Finding the share of Ti replaced by Zr that gives TiSiGe (F222) a target density

We determine the share of Ti replaced by Zr at which TiSiGe (F222) has a density of 5.95 g/cm³. The tolerance is 0.03 g/cm³. Calculations use PBEsol as implemented in the unnamed code. Calculations are available only at 0, 25, 50, 75 and 100 %.

At 75 %, the first calculation yields 6.13 g/cm³. This is above the target. We probe a second setting, 100 %, to find the trend. The result is 6.29 g/cm³. A linear estimate places the target near 47 %. The closest available setting is 50 %. The run gives 5.95 g/cm³. The target, 5.95 g/cm³, is thus met within the tolerance. In total the search took three runs.